The task is to tune the strain along [0001] under uniaxial stress for Cd (hcp) until its c-axis Drude plasma energy is 8.34 eV, give or take 0.01 eV. Each run is a PBEsol calculation in the unnamed code. The available settings are -0.8, 0, +0.8 and +1.6 %. No other values can be run.

At 0 %, the first run gives 8.44 eV. This is too high. One run does not show which way to go. So a second run is made at −0.8 %. It gives 8.55 eV. From the last two runs, a linear estimate gives about +0.73 %. The closest setting we can use is +0.8 %. This gives 8.34 eV. This meets the target of 8.34 eV. The search took three runs.